Finding the biaxial strain in the (11-20) plane at which ScInO3 (P3m1) reaches a wanted in-plane stress

We look for the biaxial strain in the (11-20) plane at which ScInO3 (P3m1) has an in-plane stress of -2.295 GPa (to within 0.500 GPa), using PBEsol in GPAW 26.7.0. Runs can be performed at -2.4, -1.2, +1.2 and +2.4 %, but not at any intermediate setting.

Starting at +2.4 %, we obtain 4.567 GPa. So far the value is too high. We know that more stretching needs more tensile stress, so the search continues with +1.2 % and obtains 2.338 GPa. By a linear estimate the target lies near -1.3 %. The nearest setting we can use is -1.2 %, which gives -2.444 GPa. The result falls within the tolerance, and no further runs are needed.

For reference, all of these runs are collected below in the order they were carried out.

| strain (%) | in-plane stress (GPa) |
|---|---|
| 2.4 | 4.567 |
| 1.2 | 2.338 |
| -1.2 | -2.444 |